**A wanted strain normal to the plane for Na3LiNb4O12 (C2) by adjusting the biaxial strain in the (001) plane**

Calculations with PBEsol in the unnamed code are used to find the biaxial strain in the (001) plane at which the strain normal to the plane of Na3LiNb4O12 (C2) equals -0.21 % within 0.04 %. Only the settings -1.5, -0.75, +0.75 and +1.5 % are available for calculation, and no values in between can be run.

The search begins at +1.5 %, with a result of -0.44 %. It is known that a crystal that is stretched in a plane usually gets thinner across it. Because the current value is too low, the next run used -0.75 % and obtained 0.22 %.

A straight line through the last two runs reaches the target at about +0.72 %. The nearest available setting, +0.75 %, gives -0.22 %. This is within the tolerance. The search is complete after three runs.

Each run mentioned above appears in the table below, listed in the order it was made.

| strain (%) | normal strain (%) |
|---|---|
| 1.5 | -0.44 |
| -0.75 | 0.22 |
| 0.75 | -0.22 |